Which of 8 crystals of space group P2_1/c that contain oxygen has a lattice parameter a of 4.736 Å, within 0.030 Å? The lattice parameter a is calculated for one candidate at a time with LDA in CP2K. The candidates and their known mean atomic masses are listed here.

| candidate | mean atomic mass (u) |
|---|---|
| SiGeO4 | 27.45 |
| ZrSnO4 | 45.66 |
| TiO2 | 26.62 |
| VO2 | 27.65 |
| Sn2P2O7 | 37.40 |
| ZrO2 | 41.07 |
| La2MgTiO6 | 44.60 |
| CaLa2TiO6 | 46.18 |

For crystals of space group P2_1/c that contain oxygen, earlier calculations indicate that the lattice parameter a is mostly larger where the mean atomic mass is higher. The selection of candidates follows this trend. The search begins with SiGeO4, which gives 5.065 Å. The value lies above the target, so TiO2, whose mean atomic mass of 26.62 u is lower, is calculated next, giving 4.731 Å. With the target of 4.736 Å met within the tolerance, the search ends here, after two runs, with this crystal.